Finding the biaxial strain in the (001) plane that gives IrMo3 (Pm-3n) a set mean nearest-neighbour distance

Find, with PBEsol in the unnamed code, the biaxial strain in the (001) plane that gives IrMo3 (Pm-3n) a mean nearest-neighbour distance of 2.5469 Å within 0.0010 Å. Runs are possible only at -1.2, 0, +1.2 and +2.4 %.

At 0 %: 2.5430 Å. The value is too low. Since stretching a crystal usually moves its atoms apart, the next setting is +1.2 %, which gives 2.5475 Å. This is within the tolerance of the target, so the search ends.